How the biaxial strain in the (100) plane can be chosen to give Ta5NbPtIr (Pmm2) a required mean nearest-neighbour distance

In this example we ask at which biaxial strain in the (100) plane the mean nearest-neighbour distance of Ta5NbPtIr (Pmm2) reaches 2.640 Å, within 0.002 Å. We answer the question with calculations using PET-MAD-S 1.6 in UPET 0.3.1. The calculations can be carried out only at the following settings: -1, 0, +1 and +2 %.

The first run, at 0 %, gives 2.627 Å. The current value is too low. From physics we expect the following: stretching a crystal usually moves its atoms apart. Following this, we continue with +1 % and obtain 2.639 Å. The value agrees with the target of 2.640 Å within the tolerance, which concludes the search after two runs.